The electron affinity across films that contain lead and a match to the target

The question was which of these 9 films that contain lead reaches an electron affinity of 3.29 eV, give or take 0.04 eV. I worked through them one by one with SCAN in VASP. The crystal structures I started from were relaxed with PBE.

Here is the band gap for each candidate, taken from earlier calculations:

```
candidate        crystal structure                     film  band gap (eV)
Ge2PbTe3(11-20)                  –  13 Å, Pb at the surface          0.497
SnPbSe2(100)                P4/nmm                    8.7 Å          1.000
Pb4SeS3(10-10)                R-3m                    6.2 Å          0.501
PbSnS2(11-20)                 R-3m                    8.4 Å          1.313
PbCO3(010)                    Pnma                    5.2 Å          4.106
PbSe(110)                rock salt                   15.4 Å          0.427
Sn4PbTe5(110)               I4/mmm                   12.9 Å          0.580
Pb2SeS(11-20)                 R-3m                   10.8 Å          0.260
PbS(110)                 rock salt                    8.5 Å          1.613
```

I chose with one rule in mind: for films that contain lead, earlier results show the band gap and the electron affinity mostly move in opposite directions, so a larger band gap points to a smaller electron affinity.

I started with Pb4SeS3(10-10), whose electron affinity came out at 4.33 eV. Too high. Next I took PbCO3(010), whose band gap is larger (4.106 eV), and got 2.87 eV. That was too low. I tried PbS(110) next, with a band gap of 1.613 eV, which is smaller, and found 3.28 eV. The calculation for PbS(110) gives 3.28 eV, which meets the target. That was after three runs.